# Searching crystals that contain gold for a crystal with the maximum zone-centre phonon frequency without LO shift I need

Here 12 crystals that contain gold are screened for a maximum zone-centre phonon frequency without LO shift of 382 cm⁻¹, with a tolerance of 9 cm⁻¹, by calculating one candidate after the other with MACE-MPA-0 in MACE 0.3.16.

For each candidate, the volume per atom is known from previous calculations and is shown below.

```
candidate	volume per atom (Å³)
CuAu2 (I4/mmm)	16.13
Co3Au (Cu3Au type)	12.68
YTlAu2 (Heusler)	22.46
CaAuAs (P6_3/mmc)	22.72
In4CuAu (I422)	21.72
LiAu8 (I4/mmm)	17.62
NiAuSnBi (P3m1)	21.80
ZnAu2SnTe4 (I-42m)	32.76
KEuAl2Au2 (Cm)	24.57
InAuPd3Sn (P3m1)	17.66
LaTi2AuO6 (P4/mmm)	12.04
CoAuSn8 (C222)	24.25
```

For crystals that contain gold, earlier results show that the maximum zone-centre phonon frequency without LO shift is mostly lower where the volume per atom is larger, so the search follows that trend.

First up is ZnAu2SnTe4, with a result of 155 cm⁻¹.

As the result lies below the target, the search continues with CoAuSn8, where the volume per atom is smaller at 24.25 Å³, and obtains 178 cm⁻¹.

That is too low, so the next candidate should have a volume per atom that is smaller: CuAu2, with 16.13 Å³. It gives 179 cm⁻¹.

Being too low, this calls for a candidate with a volume per atom that is smaller. LaTi2AuO6, at 12.04 Å³, gives 685 cm⁻¹.

Following a linear estimate based on the last two results, a volume per atom near 14.49 Å³ should hit the target. Among the candidates left, Co3Au (12.68 Å³) is nearest and gives 200 cm⁻¹.

Going by the results so far and the rule that guided the search, the crystal we want should have a volume per atom somewhere between 12.04 Å³ and 12.68 Å³, but none of the candidates still untried falls in that range. The closest result came from Co3Au, at 200 cm⁻¹, so this is where the search ends after five runs.